Among 10 crystals of four elements, which one has a bulk modulus of 84 GPa, within 7 GPa? To answer this, we calculate the bulk modulus with PET-OMAD-S in UPET, one candidate after another.

For each candidate, the volume per atom has already been calculated. We collect these values here.

```
candidate           volume per atom (Å³)
TaNb3C2N2 (I4/mmm)                 10.74
Sc4AlInN6 (Cm)                     10.93
TiAl2WSn2 (Cc)                     19.54
ZrPd12Si3Ge2 (P-6)                 14.54
In4B2AsP5 (Pm)                     20.29
GeSn3Se2S6 (C2/m)                  22.70
Zn5TeSe3S (Imm2)                   22.77
In5SbAsP3 (R3m)                    27.63
Ba2TiSnO6 (Amm2)                   13.48
Ta3NbWMo3 (Cmm2)                   16.39
```

For crystals of four elements, earlier results indicate that the volume per atom and the bulk modulus tend to move in opposite directions. This informs which candidate to try.

1. The search starts with In5SbAsP3, which gives 55 GPa.
2. The result lies below the target. We therefore turn to a crystal with a smaller volume per atom: Zn5TeSe3S, at 22.77 Å³. Its value is 62 GPa.
3. Too low. We move to a smaller volume per atom and select GeSn3Se2S6, with 22.70 Å³. There the value is 41 GPa.
4. The rule of thumb fails for GeSn3Se2S6. Its result lies further from the target. So the volume per atom is only a partial guide, and the search continues. As the result lies below the target, In4B2AsP5 is chosen next for its smaller volume per atom of 20.29 Å³. It yields 81 GPa.

With this result the target is met. The search ends here.